We search 13 crystals with the rock-salt structure for a band gap of 12.21 eV, within 0.40 eV, using GLLB-SC calculations in GPAW 26.7.0, one candidate after another. Structures were not relaxed with the method used here but earlier, with PBEsol. Known in advance is the mean atomic mass of each candidate, as listed here:

```
candidate	mean atomic mass (u)
RbH	43.2
LiF	13.0
CaSe	59.5
MgTe	76.0
KCl	37.3
CsF	76.0
CsCl	84.2
SrTe	107.6
NaF	21.0
BaO	76.7
BaSe	108.2
CaTe	83.8
BaTe	132.5
```

To pick the next candidate, we use a trend seen in earlier results for crystals with the rock-salt structure: a higher mean atomic mass mostly comes with a smaller band gap.

The first candidate is CaSe, with a band gap of 3.97 eV.

That is too low, so the next candidate should have a lower mean atomic mass: NaF, with 21.0 u. It gives 12.33 eV.

That is within the tolerance, so this crystal is the answer, found after two runs.